## How the share of Sn replaced by C can be chosen to give Si2Sn (Cm) a required bulk modulus

In this example we ask at which share of Sn replaced by C the bulk modulus of Si2Sn (Cm) reaches 126.9 GPa, within 4.0 GPa. We answer the question with calculations using PBEsol in the unnamed code. Only the settings 0, 25, 50, 75 and 100 % are available for the calculations.

At 25 %, the calculated value is 84.4 GPa. The value is below the target, but one run alone does not show which way to move. A second run at 0 % yields 70.0 GPa. If we draw a straight line through the last two runs, it meets the target at roughly 99 %. We therefore take the nearest available setting, 100 %, and obtain 142.5 GPa. Assuming a straight line through the two most recent points, we expect the target at about 78 %. The run at 75 %, the nearest available setting, gives 126.7 GPa. Since this value is close enough to the target of 126.9 GPa, the search is complete. It took four runs.